# Searching among crystals of three elements for a given band gap

Among 11 crystals of three elements, one with a band gap of 2.0 eV, within 0.2 eV, is sought. Candidates are calculated one at a time with GLLB-SC in GPAW 26.7.0. Relaxation of the structures was done separately, with LDA.

The candidates and their known mean atomic mass are as follows:

| candidate | structure | mean atomic mass (u) |
|---|---|---|
| MgHgSe2 | R3m | 95.7 |
| CdPbS2 | R3m | 95.9 |
| Si3SnO8 | R3m | 27.6 |
| Cs2GeCl6 | Fm-3m | 61.2 |
| Si5GeN8 | Pm | 23.2 |
| Zn2CdSe3 | P3m1 | 80.0 |
| GaAlP2 | P-4m2 | 39.7 |
| Ge5Te4S | Cm | 90.6 |
| ZrTiO4 | I-4m2 | 33.8 |
| SrTiO3 | P4mm | 36.7 |
| Ga2AsP | F-43m | 61.3 |

Among crystals of three elements, a higher mean atomic mass mostly goes with lower values of band gap, according to earlier results. The search uses this.

First comes GaAlP2, which gives 2.6 eV. This is above the target. A candidate with a higher mean atomic mass should help, and Cs2GeCl6 has one, at 61.2 u. Its result is 4.0 eV. Against the rule of thumb, Cs2GeCl6 moved the result away from the target. The mean atomic mass alone does not decide, and the search continues. Since the value is too high, we choose Ge5Te4S, which has a higher mean atomic mass of 90.6 u. The calculation yields 0.6 eV. A straight line through the last two results puts the target at a mean atomic mass of about 78.5 u. Of the crystals left, Zn2CdSe3 comes nearest (80.0 u), and it gives 1.8 eV. This crystal is the one looked for, found after four runs.